## Screening crystals that contain antimony for a chosen estimated Vickers hardness

We now ask which of 10 crystals that contain antimony has an estimated Vickers hardness of 5.5 GPa, within 0.1 GPa, calculating the estimated Vickers hardness for one candidate at a time with MACE-MPA-0 in MACE 0.3.16.

Earlier calculations provide the bulk modulus for each of the candidates, and we collect these values in the table that follows.

| candidate | structure | bulk modulus (GPa) |
|---|---|---|
| B3SbP2 | Imm2 | 139.57 |
| Al2Ga2Sb3P | P-4m2 | 58.18 |
| Ga6SbAs2P3 | Pm | 67.90 |
| GaIn2Sb3 | Imm2 | 43.72 |
| GaInSbAs | R3m | 47.57 |
| Al2GaIn3Sb6 | P-4m2 | 45.59 |
| Al4SbAsP2 | Cm | 79.76 |
| AlGa5SbAs5 | P3m1 | 62.12 |
| AlGaIn2Sb4 | Pmm2 | 45.64 |
| Ga5SbAs4 | R3m | 56.02 |

Among crystals that contain antimony, a higher bulk modulus has mostly gone together with a higher estimated Vickers hardness in earlier results. We use this trend to decide which candidate to try next. The first candidate is GaInSbAs, and the calculation gives an estimated Vickers hardness of 3.4 GPa. As the last result is too low, we pick Ga6SbAs2P3, whose bulk modulus of 67.90 GPa is higher, and find 5.4 GPa. That falls within the tolerance, so the search ends here with this crystal after two runs.